Sought is the share of N replaced by As that brings the elastic constant C12 of ScAlIn4N6 (P3m1) to 78 GPa, to within 2 GPa, as calculated with PET-MAD-S 1.6 in UPET 0.3.1. At settings other than 33.3, 66.7, 83.3 and 100 %, no runs are possible.

The first run, at 66.7 %, gives 52 GPa. Since the value is too low and a single run gives no direction, a second run follows at 83.3 %, with 48 GPa.

Wrong direction: the value moved away from the target, so 33.3 % is tried on the other side and gives 77 GPa. This is within the tolerance, so the search ends here.